Task: find the pressure that brings the density of Bi2Te2S (R3m) to 7.97 g/cm³ (tolerance 0.03 g/cm³). Method: PBE+D3(BJ), program: GPAW 26.7.0. Only the following settings are available for calculation: 0, 1.5, 3 and 4.5 GPa.

At 3 GPa, the first run yields 8.19 g/cm³.

With the value too high, the next setting is chosen on the side indicated by physics: pressure raises the density. This gives 0 GPa, with the result 7.71 g/cm³.

Fitting a straight line to the last two runs gives roughly 1.6 GPa. The closest setting is 1.5 GPa, where the value is 7.97 g/cm³.

The tolerance is met, so no further run is needed.

The complete sequence of runs is given in the following table.

```
pressure (GPa)  density (g/cm³)
3                          8.19
0                          7.71
1.5                        7.97
```